Among 9 crystals of space group R3m that contain chlorine, we look for one whose formation energy comes to −1.571 eV/atom, allowing 0.070 eV/atom either way. We calculate the formation energy with PBE in CP2K, one crystal at a time.

Earlier calculations give us the volume per atom of every candidate. These values are collected in the following table.

```
candidate     volume per atom (Å³)
Au2PCl                       23.10
CsRbICl                      48.59
Rb2PtBr3Cl3                  32.37
LiCuBrCl                     22.52
Hg2BiCl                      38.55
CsKICl                       45.47
CsLiICl                      35.91
CsRbPtBr3Cl3                 34.14
Cs2PtBr3Cl3                  35.82
```

When we choose among the candidates, a pattern from earlier results helps. In crystals of space group R3m that contain chlorine, those with a larger volume per atom mostly have a lower formation energy.

The first candidate is Rb2PtBr3Cl3. Its formation energy comes out as −1.245 eV/atom. The result is above the target. Moving to a larger volume per atom leads to CsLiICl, whose volume per atom is 35.91 Å³. The calculation gives −1.585 eV/atom. This matches the target of −1.571 eV/atom, so this crystal is the one we were looking for. The search took two runs.